**Searching over the share of Sn replaced by Zr to reach a target effective electron mass for SnO2 (rutile)**

For SnO2 (rutile), we looked for the share of Sn replaced by Zr at which the effective electron mass was 0.32 mₑ, give or take 0.02 mₑ. We ran r2SCAN in VASP 6.6.1 at one setting after another. We could only run calculations at 0, 25, 50 and 75 %, so we limited the search to these settings.

We began with a run at 25 %, which gave 0.29 mₑ. Too low. One run did not tell us the direction, so we made a second one at 75 % and got 0.67 mₑ. Between 25 % and 75 % the value had crossed the target. A run at 50 %, between the two, gave 0.37 mₑ. The results for 25 % and 50 % lay on either side of the target of 0.32 mₑ, but each was outside the tolerance. Because 25 % and 50 % were adjacent settings, the search stopped here. The nearest result came from 25 %, at 0.29 mₑ. Interpolating linearly, we found that the target would be met at about 34 %.